Calculations with VASP at the PBE level are used to find the share of Al replaced by Ga at which Al3InO6 (R3) has a lattice parameter a of 5.203 Å ± 0.010 Å. Runs exist for 0, 33.3, 66.7 and 100 % only. Other settings are not covered.

Run 1: 33.3 %, result 5.069 Å. Too low. To find the direction, the next run is made at 66.7 %, giving 5.132 Å. The change was in the right direction but short of the target. At 100 %, the result is 5.197 Å. This value meets the target within the tolerance, and the search is finished after three runs.